For HgTe (wurtzite), the thickness of a film with (10-10) faces is varied until the band gap reaches 1.6 eV within 0.1 eV, with each run calculated by HSE06 in VASP 6.6.1. The crystal structures had been relaxed with PBEsol before these calculations. At settings other than 4, 8, 12 and 16 Å, no runs could be done.

A first run at 16 Å results in 0.8 eV. With the first run at the limit of the range and its value too low, only the settings on the far side were left to try. 12 Å came next and gave 1.0 eV. The direction was right, but the step was too small. A run further on, at 8 Å, gives 1.3 eV. Going in the same direction, the next run is at 4 Å, since the last step was not large enough. The result is 1.6 eV. The result lies close enough to 1.6 eV to count as a match, and the search stopped here.